This record follows a search through 13 crystals that contain cadmium for a mean nearest-neighbour distance of 1.9013 Å, within 0.0300 Å. Each candidate is calculated in turn with MACE-MPA-0, using MACE. Before the search, we already know the mean atomic mass of each candidate, as listed below.

```
candidate           mean atomic mass (u)
Rb2CdSe2O6 (R-3m)                   48.8
MgZnCd2S4 (Amm2)                    55.3
Li2CdPd (Heusler)                   58.2
VCdO3 (Cmcm)                        42.3
Zn2CdTe3 (Cmc2_1)                  104.3
Mg3Zn2CdSe6 (P3m1)                  65.8
ZnCdSn4O10 (Amm2)                   50.8
Mg2Zn3CdSe6 (P3m1)                  69.2
CaZnCd2O4 (Cm)                      49.3
Zn3CdTe4 (P3m1)                    102.4
Mg2Zn2CdSe5 (R3m)                   68.7
Zn3CdHg2S6 (Cm)                     75.2
MgCd2CoO4 (Cm)                      46.5
```

In earlier results for crystals that contain cadmium, the mean nearest-neighbour distance was mostly larger when the mean atomic mass was higher. The next candidate is chosen with this in mind.

The search begins with Zn3CdTe4, and the result is 2.7105 Å. Since the result exceeds the target, the next choice is Rb2CdSe2O6, whose mean atomic mass of 48.8 u is lower. It yields 2.0300 Å. The value is too high, which points to a lower mean atomic mass. The next choice, VCdO3 at 42.3 u, yields 1.9012 Å. So this is the crystal that was looked for, and no further candidates need to be checked.